# A screen of crystals that contain rubidium for a chosen formation energy

To find a crystal among 14 crystals that contain rubidium with a formation energy of -2.393 eV/atom to within 0.090 eV/atom, sequential PBEsol calculations were carried out in VASP.

The previously known mean atomic mass of the candidates is tabulated below.

| candidate | structure | mean atomic mass (u) |
|---|---|---|
| Rb2LiBiCl6 | P4/mmm | 59.96 |
| CsRb3Au7Sn2 | R3m | 154.27 |
| RbScTi2O6 | I-42m | 32.22 |
| CsRb2Cl3 | P-3m1 | 68.37 |
| CsRbMnHgF6 | P4_2/mmc | 58.79 |
| RbSnF3 | cubic perovskite | 52.23 |
| Rb2K2Br2O | I4/mmm | 60.71 |
| RbYF4 | R-3m | 41.73 |
| Rb2CdPbCl6 | P4/mmm | 70.32 |
| Rb2CdSnIBr5 | Pmmm | 92.85 |
| Cs3RbLi2In2Br12 | R3m | 84.33 |
| CsRbZn2Br6 | P-6m2 | 82.86 |
| CsRbI2 | P-3m1 | 118.04 |
| RbScH8N4 | P4/n | 13.89 |

Previous results on crystals that contain rubidium showed the mean atomic mass and the formation energy mostly rising together, those with a higher mean atomic mass having a higher formation energy. This guided the search. For CsRb2Cl3, calculated first, the formation energy came out as -1.955 eV/atom. To lower the result, we selected RbSnF3, whose mean atomic mass of 52.23 u was lower, and obtained -2.426 eV/atom. The search among crystals ended here, as this candidate matched the target within the tolerance.